This section follows a search through 10 crystals that contain silicon for a Debye temperature of 445.20 K, with a tolerance of 20.00 K, where each candidate was calculated in turn with optB88-vdW in SIESTA.

The mean atomic mass, already known for each candidate, is listed in the following table.

| candidate | mean atomic mass (u) |
|---|---|
| Mg2Si (antifluorite) | 25.6 |
| Mg4SiPbO8 (F-43m) | 32.9 |
| NiSi (Pmmn) | 43.4 |
| ZnSiN2 (R-3m) | 30.4 |
| PtSi (P4/nmm) | 111.6 |
| CoSi2 (fluorite) | 38.4 |
| Si2CO6 (C2) | 18.2 |
| Mg4SiSnO8 (F-43m) | 26.6 |
| SiO2 (P4_2/mnm) | 20.0 |
| SiGe2Sn (P-4m2) | 73.0 |

Among crystals that contain silicon, a higher mean atomic mass has mostly gone along with a lower Debye temperature in earlier results, which served as a guide in this search.

Starting with Si2CO6, the calculation yields 674.40 K. The value is too high, which points to a crystal with a higher mean atomic mass, and NiSi, whose mean atomic mass is 43.4 u, yields 437.69 K. This crystal meets the target within the tolerance and ends the search.